For SiTe2 (CdI2 type), runs with BEEF-vdW in VASP 6.6.1 were used to locate the strain along [11-20] under uniaxial stress that gives a Fermi velocity of 5.045 ×10⁵ m/s ± 0.010 ×10⁵ m/s. Results exist for the settings -3, -1.5, 0, +1.5 and +3 % only. Intermediate settings were not computed.

The run at 0 %, the first of the series, gives 5.133 ×10⁵ m/s. Being too high, the result calls for a second run. With no direction known from one run, −3 % is chosen, giving 5.343 ×10⁵ m/s.

A linear estimate from the last two results places the target near +1.3 %. The closest setting, +1.5 %, gives 5.042 ×10⁵ m/s. With this result the target of 5.045 ×10⁵ m/s is met within the tolerance, and the search ends.